Which pressure gives ScGe3BiTe6 (R3m) a lattice parameter c of 61.85 Å, within 0.20 Å? Runs with r2SCAN+rVV10 in VASP are used to find it. Runs are available only at 0, 2, 4 and 6 GPa.

Starting at 0 GPa, the calculation gives 65.01 Å.

So far the result is too high. Because pressure usually shortens the lattice parameters, the search moved to 4 GPa. That run gave 61.75 Å. The target of 61.85 Å is reached within the tolerance. The search ends here after two runs.